From a set of 9 crystals of space group R3m that contain nitrogen, a crystal with a band gap of 0.9 eV (tolerance 0.1 eV) is sought. The calculations are carried out with r2SCAN in VASP, for one candidate at a time. The crystal structures had been relaxed with PBEsol before these calculations were performed. The table below gives the known mean atomic mass for every candidate.

```
candidate  mean atomic mass (u)
YSc3InN5                     41
ScBN2                        21
In2AsN                       80
Hf2Mo2N3                     84
GaAlN2                       31
YScIn2N4                     52
Co2NF                        38
YScAl2N4                     30
YSc3Ga3N7                    38
```

Among crystals of space group R3m that contain nitrogen, earlier results indicate that a higher mean atomic mass mostly goes with a smaller band gap. The choice of candidates follows this trend. The initial calculation, for YSc3Ga3N7, returns 1.1 eV. With the value too high, YSc3InN5 is chosen next for its higher mean atomic mass of 41 u. The calculation returns 0.9 eV. This is close enough to the target of 0.9 eV, and the search concludes with this crystal after two runs.